This memo sets out a search for the share of S replaced by Se giving TaSN (P4/nmm) a lattice parameter c of 6.3635 Å within 0.0100 Å, using PET-OMat-S calculations in UPET 0.3.1. Runs are limited to 0, 25, 50, 75 and 100 %, and no intermediate settings are available.

We began at 100 %, which gives 6.3966 Å.
Because the first setting was at the edge of the range and its value was too high, the remaining settings all lie in one direction. 75 % follows and returns 6.3270 Å.
The bracketing settings 75 % and 100 % are neighbours, and neither brings the result within tolerance of the target, which is 6.3635 Å. Of the two, 100 % is closer, at 6.3966 Å. A linear fit between them meets the target at approximately 88 %.